This search goes through 10 crystals that contain arsenic, calculating the density of states near the Fermi level of each in turn with LDA in SIESTA, until one reaches 0.718 states/eV per atom within 0.020 states/eV per atom. Known values of the mean nearest-neighbour distance, from earlier calculations, for each candidate:

| candidate | mean nearest-neighbour distance (Å) |
|---|---|
| Ga3SbAs2P2 (Cm) | 2.409 |
| SiPbAs2 (I-42d) | 2.514 |
| Cs2NiAsI (Ima2) | 2.822 |
| SiSnAs2 (I-42d) | 2.497 |
| LiSn2As2 (R-3m) | 2.712 |
| TiVAs (P4/nmm) | 2.521 |
| In4AsN3 (Amm2) | 2.219 |
| Li2PbAsP (P4mm) | 2.581 |
| BaAu2AsP (I4mm) | 2.632 |
| ScIn2AsP2 (P-6m2) | 2.545 |

For crystals that contain arsenic, a larger mean nearest-neighbour distance has mostly gone with a higher density of states near the Fermi level in earlier results. The choice is guided by that.

1. A first calculation, for Ga3SbAs2P2, returns 0.074 states/eV per atom.
2. With the value too low, Cs2NiAsI is tried next for its larger mean nearest-neighbour distance of 2.822 Å. Result: 0.732 states/eV per atom.

With a result matching 0.718 states/eV per atom, this crystal is the one looked for. It took two runs.